We look among 14 crystals that contain sodium for one with a formation energy of -1.80 eV/atom, to within 0.08 eV/atom. Each candidate is calculated separately with PBEsol in VASP.

Previous calculations provide the volume per atom for every candidate:

```
candidate          volume per atom (Å³)
CsNaH2 (R-3m)                     21.29
Na4CuPdF8 (P-1)                   12.72
NaIn5S8 (F-43m)                   23.26
Na3AgF4 (Pm-3m)                   13.31
NaMoO2 (R-3m)                     10.23
NaLiVBiO6 (R3)                    11.91
NaSnSb (P4/nmm)                   32.35
KNa2TlF6 (Fm-3m)                  19.28
NaH2IO2 (Cmcm)                    14.16
RbNaSeO4 (P-3m1)                  16.25
NaLaSn2O6 (I-42m)                 12.88
Na3Sc3Ga2N6 (P-6)                 13.16
Na5Li (P-3m1)                     33.55
KNaGeF6 (F-43m)                   15.08
```

We rely on a trend seen earlier for crystals that contain sodium: where the volume per atom is larger, the formation energy is mostly higher as well. This helps decide which candidate comes next.

Starting with NaH2IO2, we obtain -0.23 eV/atom. To bring the value down toward the target, we try a smaller volume per atom. NaMoO2, at 10.23 Å³, gives -1.76 eV/atom. This crystal falls within the tolerance of the target, so the search ends with it.